Selection of a crystal with a target mean nearest-neighbour distance from crystals that contain nickel

Calculations with MACE-MPA-0 in MACE 0.3.16 were performed for one candidate at a time, in order to identify among 11 crystals that contain nickel one whose mean nearest-neighbour distance is 2.75 Å, within 0.02 Å. Each candidate's mean atomic mass, known beforehand, is shown below.

| candidate | structure | mean atomic mass (u) |
|---|---|---|
| NiCuRu2 | P3m1 | 81.1 |
| FeNi3 | I4/mmm | 58.0 |
| AlNiAg3 | Cm | 81.9 |
| MnCoNiRu | Pmmm | 68.4 |
| NiCu2Sn | Cmcm | 76.1 |
| CoNi2Pt3Si3 | P3m1 | 94.0 |
| Sr2NiTeO6 | Immm | 45.8 |
| SrNi2As2 | P4/nmm | 71.0 |
| Zn2NiCu | P4/mmm | 63.2 |
| TiNi5Si2B | Amm2 | 45.4 |
| In3Ni | Immm | 100.8 |

The selection was guided by earlier results for crystals that contain nickel, in which a higher mean atomic mass is mostly accompanied by a larger mean nearest-neighbour distance. The search was begun with NiCu2Sn, for which 2.58 Å was obtained. Too low a result led to the choice of a crystal with a higher mean atomic mass, namely CoNi2Pt3Si3 (94.0 u), which yielded 2.33 Å. For CoNi2Pt3Si3, the value departed from the target, showing that the mean atomic mass is not all that matters. The search went on. As the value fell short of the target, In3Ni, whose mean atomic mass is higher at 100.8 u, was calculated next and gave 2.74 Å. With this, the sought crystal was found after three runs in total.